**Finding the biaxial strain in the (110) plane that gives TiAlIrRu (P4mm) the right minimum optical phonon frequency**

The aim here is to find the biaxial strain in the (110) plane at which the minimum optical phonon frequency of TiAlIrRu (P4mm) reaches 119.89 cm⁻¹, within 1.00 cm⁻¹. Calculations with MACE-MPA-0 in MACE provide the answer. Because runs can only be performed at 0, +1.2, +2.4 and +3.6 %, the question comes down to choosing among these settings.

To begin with, a run at 0 % gives 130.25 cm⁻¹.

The search began at the edge of the range, where the result turned out too high. That narrowed the options to settings on one side only, and the following run, with +2.4 %, gives 111.06 cm⁻¹.

A straight line through the last two runs reaches the target at about +1.3 %. The nearest available setting is +1.2 %, which gives 120.54 cm⁻¹.

This result is close enough to the target of 119.89 cm⁻¹, and the search stops.